Minimum direct gap among crystals that contain strontium

To find which of 11 crystals that contain strontium came to a minimum direct gap of 2.48 eV, within 0.04 eV, candidates were calculated singly in VASP with PBEsol+U. Structural relaxation had been done beforehand with PBEsol.

The candidates are listed below with their known mean atomic mass.

| candidate | mean atomic mass (u) |
|---|---|
| Sr2ScNbO6 (P4/mmm) | 40.91 |
| BaSrTi2O6 (P4/mmm) | 41.67 |
| SrCaTi2O6 (I-42m) | 31.94 |
| SrCaHf2O6 (P4/mmm) | 58.07 |
| Sr2HfTiO6 (Pmm2) | 49.76 |
| SrCaZr2O6 (P4/mmm) | 40.61 |
| Sr2NbAlO6 (P4/mmm) | 39.11 |
| Sr2TiSnO6 (I4/m) | 43.78 |
| Sr2ZrTiO6 (P4/mmm) | 41.03 |
| SrCaTi2O6 (P4/mmm) | 31.94 |
| Sr2HfTiO6 (I4/m) | 49.76 |

Earlier results for crystals that contain strontium showed that those with a higher mean atomic mass mostly had a larger minimum direct gap, and this guided the choice of candidates.

1. The first candidate was Sr2HfTiO6 (Pmm2), whose minimum direct gap came out as 3.15 eV.
2. The value lay above the target, so Sr2NbAlO6, with a lower mean atomic mass (39.11 u), followed. It gave 2.49 eV.

This was the crystal sought, and the search ended after two runs.